### Mean nearest-neighbour distance of PtSe2 (single layer) as a function of share of Pt replaced by Zr

The task for PtSe2 (single layer) is to find the share of Pt replaced by Zr that brings its mean nearest-neighbour distance to 2.70 Å, within 0.01 Å, using PET-MAD-S 1.6 calculations in UPET. Of all possible settings, only 0, 25, 50, 75 and 100 % can be used in a run.

A first run is made at 0 % and gives 2.52 Å. With the starting run at the edge of the range and its value too low, all remaining candidates lie on one side. Result for 25 %: 2.54 Å. The value moved toward the target without reaching it. A run further along, at 50 %, returns 2.58 Å. Going further in the same direction, to 100 %, gives 2.70 Å, since the last step did not go far enough. That is within tolerance, so the search stops here.